You want to know what biaxial strain in the (001) plane brings the density of InAuSn (Cm) to 10.09 g/cm³, give or take 0.01 g/cm³. I find out with LDA in GPAW. Keep in mind that the setup allows 0, +1, +2 and +3 % and nothing else.

The first result, at 0 %, is 10.26 g/cm³. At this point the result is too high, and stretching a crystal usually lowers its density. That points to +1 %, and the run there gives 10.18 g/cm³. The linear estimate from the last two runs puts the target at about +2.1 %. At +2 %, the closest setting I can use, the value is 10.09 g/cm³. This meets the target 10.09 g/cm³ within the tolerance, so no further runs are needed.